Here we look for the strain along [0001] under uniaxial stress at which the minimum direct gap of Mg2ZnO3 (P-3m1) equals 4.86 eV, within 0.01 eV, based on G0W0@PBE calculations in VASP. The crystal structures were relaxed with PBE before these calculations. Runs are available only at the following settings: 0, +1, +2 and +3 %.

The first calculation is done at +3 % and comes out at 4.65 eV. A first run at the edge of the range gave too low a value. There is nothing further out to try, so the search moves inward to +1 %, which yields 4.86 eV. That is within the tolerance, so the search ends here.